### Tuning the in-plane stress of Si4GeC3 (P-43m) by biaxial strain in the (001) plane

The question is which biaxial strain in the (001) plane brings the in-plane stress of Si4GeC3 (P-43m) to -2.411 GPa, with a tolerance of 0.500 GPa. It is answered with r2SCAN+D3(BJ) calculations in VASP 6.6.1. The available settings are limited to -1.6, -0.8, +0.8 and +1.6 %.

A first run at +1.6 % yields 4.953 GPa.

The next run uses -0.8 % and gives -2.628 GPa. It was chosen because the value so far is too high and more stretching needs more tensile stress. The result lies close enough to the target of -2.411 GPa, so no further run is needed.